# The density of crystals of two elements and selection of a candidate with the target value

For a set of 11 crystals of two elements, a candidate with a density of 3.668 g/cm³, within 0.200 g/cm³, was sought. The calculations were performed with VASP and PBE, one candidate at a time.

The candidates are listed below together with their known mean atomic mass.

| candidate | structure | mean atomic mass (u) |
|---|---|---|
| Zn4Tl | Pm-3m | 93.2 |
| Cd3O4 | R-3m | 57.3 |
| SiP7 | P6/mmm | 30.6 |
| LiCl | I4mm | 21.2 |
| SbS | CsCl type | 76.9 |
| BaBr | WC type | 108.6 |
| CsSb2 | P6/mmm | 125.5 |
| MgS | Pa-3 | 28.2 |
| Al3W | Fm-3m | 66.2 |
| Zr2B3 | P-62m | 43.0 |
| Ta4Br | Im-3m | 160.7 |

For crystals of two elements, earlier results indicate that the density is mostly higher when the mean atomic mass is higher. This relation was applied in selecting the candidates.

The calculation for Zn4Tl, chosen as the first candidate, yielded 6.914 g/cm³.

Since the value exceeded the target, Zr2B3, with a lower mean atomic mass of 43.0 u, was calculated next, yielding 3.698 g/cm³.

Since this result lies within the tolerance, the search was concluded with this crystal.